The question is which of 15 crystals of four elements has a shear modulus of 98 GPa, within 4 GPa. We calculate the shear modulus with MACE-MPA-0+D3(BJ) in MACE 0.3.16, one candidate at a time. Each candidate's mean nearest-neighbour distance is already known from earlier calculations, and the table shows them.

\begin{tabular}{lrr}
\hline
candidate & structure & mean nearest-neighbour distance (Å) \\
\hline
Cs2MgS2O6 & R-3m & 1.8950 \\
MgZnHgTe3 & Cm & 2.7040 \\
LaScAl2O6 & P4/mmm & 1.9851 \\
MgCd4Te2Se3 & R3m & 2.6890 \\
Sr2ZrTiO6 & P4/m & 2.1211 \\
ZnGa6SiN8 & Pm & 1.8874 \\
MgCu2GeTe4 & I-4 & 2.5908 \\
MgZnCdSe3 & P3m1 & 2.5284 \\
GaInCu2O4 & P-3m1 & 1.9151 \\
MgZn3CdTe5 & R3m & 2.6846 \\
ScZnGaO4 & Imma & 2.0206 \\
MgAl4CdO8 & F-43m & 1.9434 \\
AlIn5WO12 & P1 & 1.9877 \\
Zr2Hf3Se7S3 & P3m1 & 2.6311 \\
NaAl2AgSe4 & I-4 & 2.4738 \\
\hline
\end{tabular}

Earlier results for crystals of four elements show that those with a larger mean nearest-neighbour distance mostly have a lower shear modulus. That gives us a way to choose the next candidate. So we try AlIn5WO12 first, and the shear modulus is 61 GPa. Since that's too low, we look for a smaller mean nearest-neighbour distance. For Cs2MgS2O6 the mean nearest-neighbour distance is 1.8950 Å, and the result is 23 GPa. The rule of thumb doesn't hold for Cs2MgS2O6: the result got further from the target, so other things matter besides the mean nearest-neighbour distance. We're under the target, so the next candidate should have a smaller mean nearest-neighbour distance. ZnGa6SiN8 has 1.8874 Å, and it comes out at 100 GPa. This is close enough to the target of 98 GPa, so the search can stop with this crystal.